## Which biaxial strain in the (001) plane gives MnPO4 (Cmcm) the wanted in-plane stress

The target is an in-plane stress of -3.7 GPa for MnPO4 (Cmcm), within 0.5 GPa, and the setting to find is the biaxial strain in the (001) plane. The runs used PBE in VASP. The available settings for runs are -2, -1, +1 and +2 %, and no others.

The first setting is +2 %. The result is 4.4 GPa.

The value so far is too high. Since more stretching needs more tensile stress, the next run was -1 %, which gave -2.3 GPa.

A linear estimate through the last two runs gives about -1.6 %. -2 % is the nearest setting there, with -4.8 GPa.

No setting reaches the target of -3.7 GPa within the tolerance. The target lies between the results for -2 % and -1 %, which are neighbouring settings, but neither result is close enough. The closest is -2 %, at -4.8 GPa. A straight line between the two results reaches -3.7 GPa at about -1.6 %.

The runs above, in the order they were done:

```
strain (%)	in-plane stress (GPa)
2	4.4
-1	-2.3
-2	-4.8
```